**Setting the maximum zone-centre phonon frequency without LO shift of Se (R-3) by pressure**

Calculations with HSE06+D3 in VASP 6.6.1 determine at which pressure the maximum zone-centre phonon frequency without LO shift of Se (R-3) reaches 261.2 cm⁻¹, to within 0.5 cm⁻¹. Only the settings 0, 2, 4, 6 and 8 GPa can be computed.

At 8 GPa, the first run yields 255.2 cm⁻¹. The opening run, at an extreme setting, gave too low a value. That leaves settings on a single side. Next is 4 GPa, with a result of 259.0 cm⁻¹. A straight line through the last two runs reaches the target at about 1.7 GPa. The nearest available setting, 2 GPa, gives 261.4 cm⁻¹. That result meets the target of 261.2 cm⁻¹ within the tolerance. The search stops after three runs.

The table gives every run from this text, in order of execution.

| pressure (GPa) | max. phonon at Γ, no LO shift (cm⁻¹) |
|---|---|
| 8 | 255.2 |
| 4 | 259.0 |
| 2 | 261.4 |